Our task is to find the share of Ga replaced by Al at which ScTaGa2Si2 (C2) has a density of 5.636 g/cm³, within 0.070 g/cm³. Calculations with PBE, run in VASP, will answer it. Only the settings 0, 25, 50, 75 and 100 % are open to calculation, and no values in between can be tried.

The first run, at 50 %, gives 6.310 g/cm³. The value is too high, but from one run we cannot tell the direction. So we try 25 %, which gives 6.676 g/cm³.

The last two points, joined by a straight line, reach the target at about 96 %. At 100 %, the nearest setting, the result is 5.612 g/cm³. That is close enough to the target of 5.636 g/cm³, so we stop.

The table below lists all runs described above, in the order in which they were carried out.

| share replaced (%) | density (g/cm³) |
|---|---|
| 50 | 6.310 |
| 25 | 6.676 |
| 100 | 5.612 |